For Si (diamond), the thickness of a hydrogen-capped film with (001) faces is sought at which the electron affinity amounts to 3.36 eV, with a tolerance of 0.03 eV. Calculations with PBE in GPAW serve to find it. The settings open to calculation are restricted to 5.5, 9.6, 13.7 and 17.8 Å.

A first calculation is made at 13.7 Å, giving 3.90 eV.

The value obtained is too high. To establish which way to go, a further run is carried out at 9.6 Å, which yields 3.79 eV.

The target has been approached but not reached, and the next run is accordingly made further on, at 5.5 Å. The result is 3.38 eV.

The tolerance is thereby met, and no further runs are needed.